Runs with mBJ in VASP are used to find a crystal with an effective hole mass of 1.681 mₑ, within 0.030 mₑ. There are 14 crystals that contain nitrogen to choose from, and they are calculated one at a time. These calculations start from structures relaxed with PBEsol. Previous calculations provide the band gap of all candidates. The table below lists them.

| candidate | structure | band gap (eV) |
|---|---|---|
| InBN2 | R3m | 1.6 |
| ZnGeN2 | R-3m | 2.2 |
| InBN2 | P-4m2 | 1.7 |
| MgCN2 | R-3m | 5.0 |
| GaBN2 | R3m | 4.1 |
| Al2Ga2InN5 | R3m | 1.9 |
| B3P2N | Imm2 | 1.5 |
| MgSiN2 | Pna2_1 | 5.5 |
| Ca6AsPN2 | Pmn2_1 | 1.8 |
| YSc3InN5 | Cm | 1.7 |
| ScAlInN3 | C2/m | 2.8 |
| Y6ScAlN8 | C2/m | 1.1 |
| AlGa2B3N6 | Cm | 4.2 |
| ZnSiN2 | R-3m | 3.7 |

Among crystals that contain nitrogen, a larger band gap mostly goes with a larger effective hole mass. The search uses this to pick candidates. A first calculation for GaBN2 yields an effective hole mass of 0.665 mₑ. The target is higher than this. A larger band gap is needed. MgSiN2, with 5.5 eV, yields 1.696 mₑ. At 1.696 mₑ, MgSiN2 is within the tolerance. The search stops here.